NbC (WC type): the strain along [0001] under uniaxial stress required for a prescribed density

For NbC (WC type), we searched for the strain along [0001] under uniaxial stress yielding a density of 7.548 g/cm³ within 0.007 g/cm³, with each run calculated at the BEEF-vdW level in VASP 6.6.1. Runs can be carried out only at -1.6, -0.8, 0, +0.8 and +1.6 %, with no intermediate settings.

We began at 0 %, which yields 7.478 g/cm³. So far the value is too low. It is known that stretching a crystal usually lowers its density, and the search therefore continues with -0.8 %, for which we obtain 7.514 g/cm³. A straight line through the last two runs reaches the target at about -1.56 %. The nearest available setting is -1.6 %, which gives 7.548 g/cm³. With this result inside the tolerance, the search stops, having taken three runs in total.